The question now is at which share of P replaced by As the density of CdGeP2 (R3m) reaches 4.905 g/cm³, to within 0.050 g/cm³. I answer it with PBEsol calculations in GPAW 26.7.0. I can only run the calculation at 0, 37.5, 50, 87.5 and 100 %, so I will restrict the search to these settings.

To start, I take 50 % and get 5.006 g/cm³. That is too high, and a single run does not tell me which way to go, so I try 87.5 % next. This gives 5.333 g/cm³. A linear estimate based on the last two runs points to about 38 %. At 37.5 %, the nearest available setting, the result is 4.889 g/cm³. This is close enough to the target of 4.905 g/cm³, and the search ends after three runs.